The task is to find the thickness of a film with (111) faces at which the surface energy of ScIn3 (Cu3Au type) reaches 0.80 J/m², within 0.01 J/m². We answer this with PBEsol calculations in GPAW 26.7.0. The settings we are able to run are 5.1, 7.7, 10.3 and 12.9 Å, and no others.

At 5.1 Å, our first calculation gives 0.85 J/m². The first run used the setting at one end of the range, and its result was already too high. That leaves only the settings on one side, so the next run uses 7.7 Å, which gives 0.80 J/m². This value is close enough to the target, and we stop after two runs.